We want the biaxial strain in the (0001) plane at which Sn2SeS3 (P3m1) has a volume per atom of 24.90 Å³, give or take 0.03 Å³. The runs below use optB88-vdW in CP2K. The choice is limited to -1, -0.5, 0, +0.5 and +1 %, so any answer has to be one of those.

The first run, at 0 %, gives 24.64 Å³. The value so far is too low. Since stretching a crystal usually gives it more volume, the next setting to try is +0.5 %, and that gives 24.78 Å³. From the last two results, a straight line hits the target at roughly +0.93 %. The nearest setting, +1 %, gives 24.91 Å³. That meets the target within the tolerance, and the search ends here.